We search 15 crystals that contain oxygen for a minimum direct gap of 4.10 eV, within 0.20 eV. Each candidate needs its own calculation. These use G0W0@PBE in VASP 6.6.1. These calculations start from structures relaxed with PBEsol.

The mean atomic mass is already known for each candidate. The table lists it.

| candidate | mean atomic mass (u) |
|---|---|
| KSrHfBiO6 (F-43m) | 61.0 |
| BaZrHfPbO6 (Pmmm) | 71.0 |
| LaAlO3 (P-6m2) | 42.8 |
| YAl2InO6 (P-3m1) | 35.4 |
| Ba2HfTiO6 (P4mm) | 59.7 |
| KSrCO3F (P-6m2) | 29.4 |
| ZrHf2TiO8 (I-42m) | 52.0 |
| NaLi2CuO2 (I4mm) | 22.1 |
| ScAlO3 (Cm) | 24.0 |
| Mg3ZnO4 (Pm-3m) | 25.3 |
| SrZrO3 (R3m) | 45.4 |
| Li2YInO4 (I-4m2) | 35.2 |
| YBi2IO4 (P4/mmm) | 87.2 |
| CaZn3O4 (P3m1) | 37.5 |
| CdMoSiO6 (P312) | 36.9 |

Earlier data on crystals that contain oxygen help here. In these, the minimum direct gap is mostly smaller where the mean atomic mass is higher. This tells us which candidate to try.

The first calculation is for SrZrO3. It gives 5.52 eV. Too high. We move to a higher mean atomic mass and choose KSrHfBiO6 (61.0 u). The result is 3.15 eV. Draw a straight line through the last two points. It meets the target at a mean atomic mass of about 54.7 u. We take ZrHf2TiO8, with 52.0 u, which gives 5.39 eV. The last two results give a linear estimate. The target should lie at a mean atomic mass of about 57.2 u. Among those left, Ba2HfTiO6 is closest at 59.7 u. It yields 4.22 eV. This is the crystal we were looking for. The search stops here.